### Search among crystals that contain selenium for a specified band gap

To find which of 8 crystals that contain selenium reaches a band gap of 2.12 eV (within 0.08 eV), candidates were run one by one with PBE+D3(BJ) in GPAW 26.7.0. Structures used here had been relaxed beforehand with PBE. Known values of mean atomic mass for all candidates are given in the following table.

| candidate | structure | mean atomic mass (u) |
|---|---|---|
| Al2SeS | Pmn2_1 | 41 |
| K2CdSiSe4 | I-4 | 67 |
| K2ZnSiSe4 | I-4 | 61 |
| K2HgSiSe4 | I-4 | 78 |
| Mg2Cd2TeSe3 | P3m1 | 80 |
| ZnPb4Se4S4 | R3m | 103 |
| Mg4Te3Se | P3m1 | 70 |
| CdCu2SnSe4 | I-42m | 84 |

Among crystals that contain selenium, a higher mean atomic mass has mostly gone with a smaller band gap in earlier results, and the search uses this as a guide. A first calculation for Mg2Cd2TeSe3 returns 0.93 eV. Since the result falls short, K2ZnSiSe4 is chosen for its lower mean atomic mass of 61 u. Result: 2.16 eV. Target of 2.12 eV met. This crystal is the one the search was after.